Searching crystals of space group Amm2 for a target formation energy

We search 12 crystals of space group Amm2 for a formation energy of -0.247 eV/atom, with a tolerance of 0.060 eV/atom, calculating one candidate at a time with r2SCAN in VASP 6.6.1.

Earlier calculations give the mean nearest-neighbour distance of each candidate, as listed in the table below.

| candidate | mean nearest-neighbour distance (Å) |
|---|---|
| Nb3B2C | 1.96 |
| RuW3Mo2 | 2.68 |
| ZnSiO3 | 1.70 |
| GaInCd4Ag2Se8 | 2.56 |
| MnFeNi9Pt | 2.48 |
| Sn7C | 2.53 |
| Li6SbAs | 2.59 |
| TaVN2 | 2.11 |
| Ta3Nb2N5 | 2.22 |
| In4Sb3As | 2.75 |
| Zr2TiMoN2 | 2.12 |
| MnCu4HgGe2Te8 | 2.60 |

Among crystals of space group Amm2, a larger mean nearest-neighbour distance has mostly gone with a higher formation energy in earlier results. This helps us decide which candidate to try. The search begins with ZnSiO3, for which the result is -2.407 eV/atom. The result is below the target, so we move to a crystal with a larger mean nearest-neighbour distance. We choose MnCu4HgGe2Te8 (2.60 Å), which gives -0.195 eV/atom. As this falls within the tolerance, the search ends with this crystal, after two runs in total.